This part of the data set asks which of 11 crystals that contain selenium has a maximum zone-centre phonon frequency without LO shift of 151 cm⁻¹, within 10 cm⁻¹. The maximum zone-centre phonon frequency without LO shift is calculated for one candidate at a time with PBEsol in Quantum ESPRESSO 7.5. Below, the candidates are listed with their mean atomic mass, which did not need to be calculated for the search.

<table>
<tr><th>candidate</th><th>mean atomic mass (u)</th></tr>
<tr><td>K3BaSe2Br (P4/mmm)</td><td>70.4</td></tr>
<tr><td>ZnCdSe2 (R3m)</td><td>83.9</td></tr>
<tr><td>Cd4SeS3 (P3m1)</td><td>78.1</td></tr>
<tr><td>NaLiSe (P4/nmm)</td><td>36.3</td></tr>
<tr><td>AlGaSe3 (R32)</td><td>66.7</td></tr>
<tr><td>HfSe (WC type)</td><td>128.7</td></tr>
<tr><td>LiAsSe2 (C2/m)</td><td>60.0</td></tr>
<tr><td>NaGaSe2 (I-42d)</td><td>62.7</td></tr>
<tr><td>Sn2PbSe3 (P-3m1)</td><td>113.6</td></tr>
<tr><td>Cd2TeSe (P3m1)</td><td>107.8</td></tr>
<tr><td>TiSeS (I2_12_12_1)</td><td>53.0</td></tr>
</table>

Within crystals that contain selenium, previous results show an opposite trend between the two properties: as the mean atomic mass increases, the maximum zone-centre phonon frequency without LO shift mostly decreases. The next candidate is chosen with this in mind. The search starts with Cd2TeSe, whose maximum zone-centre phonon frequency without LO shift turns out to be 175 cm⁻¹. To bring the result down, the search picks a crystal with a higher mean atomic mass: Sn2PbSe3 (113.6 u). It gives 155 cm⁻¹. With this result the search is complete. It took two runs in total.